Screening crystals that contain molybdenum by mean nearest-neighbour distance

Which of 13 crystals that contain molybdenum has a mean nearest-neighbour distance of 2.7880 Å, within 0.0300 Å? We calculate the mean nearest-neighbour distance for one candidate at a time, with SCAN+rVV10 in VASP.

The mean atomic mass of every candidate is already known. The table lists it.

| candidate | mean atomic mass (u) |
|---|---|
| WMo (Cmmm) | 139.90 |
| WMoSi4 (P4/mmm) | 65.36 |
| Ga6Mo (Fm-3m) | 73.47 |
| NbMo (Cmmm) | 94.43 |
| Mo3As2P (P-62c) | 78.11 |
| Cd6Mo (Fm-3m) | 110.06 |
| Zn6Mo (Fm-3m) | 69.75 |
| MoO2 (P4_2/mnm) | 42.65 |
| Zr2Mo2C3N (R-3m) | 53.05 |
| MoC (P6_3/mmc) | 53.98 |
| Mo6As5P (P-62m) | 81.77 |
| Ta3Mo (Fm-3m) | 159.70 |
| Ag4WMoO8 (F-43m) | 59.95 |

Among crystals that contain molybdenum, a higher mean atomic mass mostly goes with a larger mean nearest-neighbour distance, as earlier results show. This guides our next pick.

We start with WMo. The result is 2.7227 Å.

This is too low. So we pick a crystal with a higher mean atomic mass: Ta3Mo, with 159.70 u. It gives 2.7981 Å.

This is the crystal we are looking for, so the search ends.